Exercise: at which strain along [001] under uniaxial stress does the volume per atom of NbW3S8 (Pmm2) reach 17.85 Å³, within 0.03 Å³? Calculations with PBE+D3(BJ) in VASP answer this. The available settings are limited to -2.4, -1.2, 0, +1.2 and +2.4 %.

We begin at 0 % and obtain 17.62 Å³. With the value too low and given that stretching a crystal usually gives it more volume, the search moves to +2.4 %. Result: 17.92 Å³. Between 0 % and +2.4 % the result crosses the target, so the next setting is +1.2 %. It gives 17.77 Å³. No setting meets the tolerance. The target 17.85 Å³ lies between the results for the neighbours +1.2 % and +2.4 %, but neither is close enough. The nearer is +2.4 %, with 17.92 Å³, and a straight line between the two reaches 17.85 Å³ at about +1.8 %.